Selecting among crystals that contain aluminium by their formation energy

We searched 12 crystals that contain aluminium for a formation energy of -0.378 eV/atom (within 0.040 eV/atom). The formation energy of each candidate was computed in turn with LDA in VASP. Each candidate's volume per atom is already available from earlier calculations, and we list these values here.

| candidate | structure | volume per atom (Å³) |
|---|---|---|
| TiAl2Ag | P4/mmm | 15.3 |
| Ti4TaAl9Mo2 | Pmmm | 15.1 |
| CsZn2Al2 | I4/mmm | 23.2 |
| Al2Cu | I4/mcm | 14.1 |
| Al4B4AsP3N4 | P-6m2 | 14.2 |
| AlCuC2O6 | R-3 | 8.6 |
| Al3RhN | Pm-3m | 11.8 |
| AlGa5N6 | P3m1 | 11.0 |
| Al2CS | R3m | 15.1 |
| Zn5Al3 | F222 | 14.6 |
| Y3AlGaIn3N8 | Cm | 12.1 |
| Al6Sb5As | P3m1 | 27.7 |

Among crystals that contain aluminium, a larger volume per atom has mostly gone together with a higher formation energy in earlier results. This trend guides which candidate we try next. Calculating CsZn2Al2 first, we find a formation energy of 0.200 eV/atom. The result exceeds the target, which points to a smaller volume per atom. We therefore take TiAl2Ag (15.3 Å³) and obtain -0.352 eV/atom. TiAl2Ag gives -0.352 eV/atom, close enough to -0.378 eV/atom, and is the answer after two runs.